Our task is to find the biaxial strain in the (0001) plane at which Si2Ge9Sn (P3m1) has a density of 4.799 g/cm³, within 0.008 g/cm³. Calculations with CHGNet 0.3.0, run in the chgnet package, will answer it. The choice is restricted to -2.4, -1.2, 0, +1.2 and +2.4 %, since these are the only settings at which a run can be made.

At 0 %, the starting point, the result is 4.760 g/cm³.

So far the value is too low. Physics gives a clear hint here: stretching a crystal usually lowers its density. Following that hint, we move to −1.2 % and obtain 4.797 g/cm³. This meets the tolerance, and no further runs are needed.